## Finding the biaxial strain in the (001) plane at which WMo3O12 (Pm) reaches the wanted effective electron mass

Goal: the biaxial strain in the (001) plane at which the effective electron mass of WMo3O12 (Pm) reaches 0.80 mₑ, within 0.01 mₑ. Calculations with rev-vdW-DF2 in VASP answer this. Calculations can be run at -0.75, 0, +0.75 and +1.5 % and at no other settings.

We start at 0 % and obtain 0.88 mₑ. This is too high, and one run does not show which way to go, so a second run follows at +1.5 %. It gives 1.09 mₑ. A linear estimate from the last two runs puts the target near −0.57 %. We run at −0.75 %, the closest available setting, and get 0.80 mₑ. The result meets the target of 0.80 mₑ within tolerance, and the search is complete.